The biaxial strain in the (0001) plane is varied until the density of GaPO4 (P3_121) comes to 3.64 g/cm³, within 0.01 g/cm³. The runs use LDA in VASP. A run can be set up at 0, +1.2, +2.4 and +3.6 %, but not at any other setting.

At 0 %, the first value is 3.70 g/cm³. So far the result is too high. It is known that stretching a crystal usually lowers its density. This points to +1.2 % as the next setting, which gives 3.64 g/cm³. This is within tolerance: 3.64 g/cm³ at +1.2 %. The search stops here, after two runs.